# Which biaxial strain in the (0001) plane gives KCu4As2 (R-3m) the density we want?

The goal is to find the biaxial strain in the (0001) plane that brings the density of KCu4As2 (R-3m) to 5.61 g/cm³, with a tolerance of 0.02 g/cm³. Each run is a PW91 calculation in SIESTA 5.4.2. The available runs cover -1.5, 0, +1.5 and +3 %, and no other settings.

Our first run is at 0 %. The result is 5.73 g/cm³. We move to +1.5 %, since the value so far is too high and stretching a crystal usually lowers its density. This run gives 5.60 g/cm³.

We are within the tolerance now, so the search stops here after two runs. For exactly 5.61 g/cm³, interpolating between the runs gives a setting of about +1.38 %.